I used rev-vdW-DF2 in CP2K to find which of 8 crystals that contain nickel reaches a maximum zone-centre phonon frequency without LO shift of 334.37 cm⁻¹. The tolerance was 5.00 cm⁻¹, and each run covered one candidate.

Each candidate's mean nearest-neighbour distance is known from earlier calculations, as follows:

```
candidate              mean nearest-neighbour distance (Å)
AlNi (CsCl type)                                     2.497
NiTe2 (CdI2 type)                                    2.620
NiCu2 (I4/mmm)                                       2.505
TiNiSi (half-Heusler)                                2.405
TiNiSn (half-Heusler)                                2.579
NiHg4 (Im-3m)                                        2.658
Al2Ni (CdI2 type)                                    2.470
NiSb2 (Pnnm)                                         2.579
```

Among crystals that contain nickel, a larger mean nearest-neighbour distance mostly goes with a lower maximum zone-centre phonon frequency without LO shift. That is what earlier results show. It guided my choice here.

The first candidate is NiSb2. Its maximum zone-centre phonon frequency without LO shift comes out as 230.51 cm⁻¹. The value is too low. Next came TiNiSi, with a smaller mean nearest-neighbour distance of 2.405 Å. That gives 336.71 cm⁻¹. This is the one. The search among the crystals stops here.